### Tuning the mean nearest-neighbour distance of Pd2Pt3 (R-3m) by share of Pd replaced by Li

Which share of Pd replaced by Li gives Pd2Pt3 (R-3m) a mean nearest-neighbour distance of 2.6749 Å, within 0.0070 Å? Runs with PBEsol in VASP 6.6.1 settle it. Runs are possible only at the following settings: 0, 25, 50, 75 and 100 %.

The first run, at 0 %, gives 2.7470 Å. Starting at the extreme setting left a value that is too high. Every remaining setting lies on one side. The next run uses 25 % and gives 2.6934 Å. The last step moved toward the target but fell short. A run further on, at 75 %, gives 2.6395 Å. A straight line through the two latest runs points to about 42 %. The run at 50 %, closest to it, gives 2.6762 Å. The result lies within the tolerance, so no further run is needed.